Among 14 crystals of four elements, I wanted one with a maximum zone-centre phonon frequency without LO shift of 148.3 cm⁻¹, to within 30.0 cm⁻¹. The maximum zone-centre phonon frequency without LO shift was calculated with MACE-MPA-0 in MACE 0.3.16 for one candidate at a time. The mean nearest-neighbour distance of each candidate is already known from earlier calculations, and I list it in the table below.

```
candidate           mean nearest-neighbour distance (Å)
Mg3CdTe3Se (Pmm2)                                 2.721
KYTiO4 (P4/nmm)                                   2.075
Sc2ZnSiO6 (P-6m2)                                 1.880
MnFe2Ni6Pd3 (Pm)                                  2.529
Li2CdSi2Sn (R3m)                                  2.632
MnFeNi3Pd3 (P4mm)                                 2.561
In2Au6PdBi (P3m1)                                 2.802
Y2Pt2SbAs (R3m)                                   2.791
CoNiSiGe (Pmmm)                                   2.442
FeCo3Ni3Pd (P4mm)                                 2.512
Al2NiCuRu (I4mm)                                  2.480
LiLaTi2O6 (P4/mmm)                                2.094
Lu2CoRhC2 (Pmmm)                                  2.041
La2LuYO6 (Cm)                                     2.280
```

Earlier results for crystals of four elements show that those with a larger mean nearest-neighbour distance mostly have a lower maximum zone-centre phonon frequency without LO shift. I used this to guide the choice. The search starts at La2LuYO6, whose maximum zone-centre phonon frequency without LO shift is 526.6 cm⁻¹. That is too high, so next is a crystal with a larger mean nearest-neighbour distance: Li2CdSi2Sn, with 2.632 Å. It gives 337.4 cm⁻¹. Too high. I moved to In2Au6PdBi, whose mean nearest-neighbour distance is larger at 2.802 Å, and got 139.5 cm⁻¹. That matches the target of 148.3 cm⁻¹ within the tolerance, so this crystal is the one, found after three runs.